The formation energy of ZrHf3O8 (I-42m) as a function of share of Hf replaced by Sn

At what share of Hf replaced by Sn does the formation energy of ZrHf3O8 (I-42m) reach -2.42 eV/atom within 0.07 eV/atom? Runs with PBE in GPAW settle this. Calculations are available only at 0, 33.3, 66.7 and 100 %, so the answer must be chosen from these settings.

The search begins at 0 % with a value of -3.42 eV/atom.

The value from the first run, made at a limiting setting, falls below the target. The search therefore continues on the only side left, where 66.7 % gives -2.47 eV/atom. This agrees with the target of -2.42 eV/atom within the tolerance, so the search ends after two runs.